**Ba2LuCu3O6 (P4/mmm): strain normal to the plane controlled by biaxial strain in the (110) plane**

We look for the biaxial strain in the (110) plane that brings the strain normal to the plane of Ba2LuCu3O6 (P4/mmm) to -0.48 %, within 0.10 %, using PET-OMat-S calculations in UPET 0.3.1. Only the settings -2, -1, +1 and +2 % are available for runs.

First run: -1 %, giving 0.55 %.

+1 % is chosen next, because the value is too high and a crystal that is stretched in a plane usually gets thinner across it. It gives -0.52 %.

The target -0.48 % is met within the tolerance, and the search ends.